The share of Pt replaced by Au at which Pt (fcc) has a bulk modulus of 196.3 GPa (tolerance 5.0 GPa) is determined from a series of SevenNet-l3i5 calculations with SevenNet 0.13.0. Calculations are available only at 0, 12.5, 50, 75 and 100 %.

The first run, at 75 %, gives 170.9 GPa.

This is too low. The direction of the dependence is not yet known, so a second run is made at 50 %. It gives 193.8 GPa. The deviation from the target 196.3 GPa is within the tolerance, so the search stops here.